The aim is to find the biaxial strain in the (001) plane at which W4Te7Se (Pm) has a density of states near the Fermi level of 0.264 states/eV per atom, to within 0.007 states/eV per atom. I use r2SCAN+D3(BJ) in VASP 6.6.1. The settings I can compute are limited to 0, +1.5, +3 and +4.5 %.

At 0 %, the result is 0.218 states/eV per atom. My first run used the setting at one end of the range, and its result came out too low. That leaves only settings on one side, so I ran +1.5 % next, which gives 0.248 states/eV per atom. Fitting a straight line to the last two runs, I expect the target near +2.3 %. The run at +3 %, the nearest option, gives 0.282 states/eV per atom. The search ends without a match. Results for +1.5 % and +3 %, adjacent settings, fall on either side of 0.264 states/eV per atom, and both are outside the tolerance. +1.5 % comes closest at 0.248 states/eV per atom. Interpolating linearly between them, I estimate the target setting at about +2.2 %.